### Finding the strain along [0001] under uniaxial stress that gives AlGaIn2O6 (P-6m2) a chosen minimum direct gap

Calculations with PBE, run in CP2K 2026.2, can tell us at which strain along [0001] under uniaxial stress the minimum direct gap of AlGaIn2O6 (P-6m2) comes to 1.758 eV, within a tolerance of 0.006 eV. Only the following settings can be computed: 0, +0.75, +1.5 and +2.25 %.

The first run, at 0 %, gives 1.802 eV.

The first run already used a setting at one end of the available range, and its result came out too high. That leaves only settings on one side to try, so the next run uses +0.75 %. It gives 1.772 eV.

Continuing in the same direction, to +1.5 %, gives 1.741 eV, since the previous step had not gone far enough.

The target of 1.758 eV lies between the results for +0.75 % and +1.5 %, two neighbouring settings, but neither of them comes within the tolerance. The closer of the two is +0.75 %, with 1.772 eV. A straight line drawn between the two results would reach the target at about +1.09 %.

Taken together, the runs described above look like this, listed in the order they were performed.

```
strain (%)  minimum direct gap (eV)
0                             1.802
0.75                          1.772
1.5                           1.741
```